### Adjusting biaxial strain in the (0001) plane to reach a target maximum atomic spin moment for Mn3SnN (R-3m)

At which biaxial strain in the (0001) plane does the maximum atomic spin moment of Mn3SnN (R-3m) come to 2.67 μB within 0.01 μB? This was determined from a series of optB88-vdW calculations performed with VASP. Structural relaxation had been carried out with PBE before the present calculations. Runs are available at 0, +0.8, +1.6 and +2.4 % and at no other settings.

A calculation at 0 % gives a value of 2.48 μB. Since the first run was made at an extreme setting and the value obtained was too low, the remaining settings all lie on one side. Of these, +0.8 % is the next, and it gives 2.56 μB.

A linear estimate based on the last two points places the target near +1.90 %. We therefore ran at +1.6 %, the closest setting available, and obtained 2.61 μB. From the last two runs, a linear estimate puts the target at approximately +2.56 %. At +2.4 %, the closest available setting, the value is 2.67 μB. This lies within the tolerance, and the search ends here.